Calculations with AM05 in VASP 6.6.1 serve to establish the strain along [001] under uniaxial stress at which Al4SbP3 (P-43m) attains a mean nearest-neighbour distance of 2.429 Å, within 0.001 Å. The available runs are restricted to the settings -1, 0, +1 and +2 %.

At +2 %, the first run yields 2.432 Å. The last value was too high. Because stretching a crystal usually moves its atoms apart, the search continued at 0 %, where the value is 2.426 Å. Drawing a straight line through the two most recent results gives about +1.0 % for the target. The run at +1 %, the nearest available setting, gives 2.429 Å. With this result the target of 2.429 Å is met within the tolerance, and the search ends.

The following table summarises every run in the order in which it was carried out.

```json
[
  {"strain (%)": 2, "mean nearest-neighbour distance (Å)": 2.432},
  {"strain (%)": 0, "mean nearest-neighbour distance (Å)": 2.426},
  {"strain (%)": 1, "mean nearest-neighbour distance (Å)": 2.429}
]
```